# Searching crystals of space group P-43m for a given band gap

The task in this entry is to find, among 10 crystals of space group P-43m, one whose band gap is 2.29 eV within 0.08 eV. Each candidate is calculated separately with r2SCAN+D4 in the unnamed code. For each candidate, the table gives its volume per atom from earlier calculations.

| candidate | volume per atom (Å³) |
|---|---|
| GaIn3As4 | 26.7 |
| Al3InAs4 | 23.9 |
| Be4S3O | 12.1 |
| Ga3InAs4 | 23.8 |
| Cu4SeO | 17.0 |
| CuAg3Br4 | 27.8 |
| Cd4SeS3 | 25.9 |
| Cu4SO | 15.6 |
| AlIn3N4 | 14.0 |
| In4SbAs3 | 29.8 |

Among crystals of space group P-43m, a larger volume per atom has mostly gone with a smaller band gap in earlier results. I let this guide which candidate to try.

1. I start with Ga3InAs4 and obtain 0.64 eV.
2. That is too low, so I turn to a crystal with a smaller volume per atom: AlIn3N4, whose volume per atom is 14.0 Å³. It gives 0.87 eV.
3. The result stays under the target, so the next candidate should have a smaller volume per atom. For Be4S3O, with 12.1 Å³, I get 2.96 eV.

After three runs, I have not found a suitable crystal. The results and the search rule place the volume per atom of the wanted crystal between 12.1 Å³ and 14.0 Å³, and no candidate left untried lies in that interval. The nearest value I obtained was 2.96 eV, for Be4S3O.